Out of 12 crystals that contain potassium, we want the one with a band gap of 2.52 eV, within 0.30 eV. Candidates are calculated in turn with GLLB-SC, using GPAW. Before these calculations, the structures had been relaxed with PBEsol. We already have the mean atomic mass of each candidate, shown below.

```
candidate           mean atomic mass (u)
KHF2 (I4/mcm)                       19.5
KCuO2 (C2/m)                        33.7
Cs2KYCl6 (Fm-3m)                    60.7
KAg2PS4 (I-42m)                     51.8
KNa2Sb (Heusler)                    51.7
KZnAs (P6_3/mmc)                    59.8
K2Se3 (Cmc2_1)                      63.0
K3NaS2O8 (P-3m1)                    23.7
K2O (antifluorite)                  31.4
KAsF6 (R-3)                         28.5
K2BaGeO4 (I-4)                      44.0
K2AgSbCl6 (Fm-3m)                   52.1
```

We can use what is known for crystals that contain potassium. In earlier results, those with a higher mean atomic mass mostly had a smaller band gap, so that is how we pick.

We start with K2AgSbCl6: 2.19 eV. Too low, which points to a lower mean atomic mass. KAg2PS4, at 51.8 u, gives 2.42 eV. The search stops with this crystal, since it is the one we were looking for.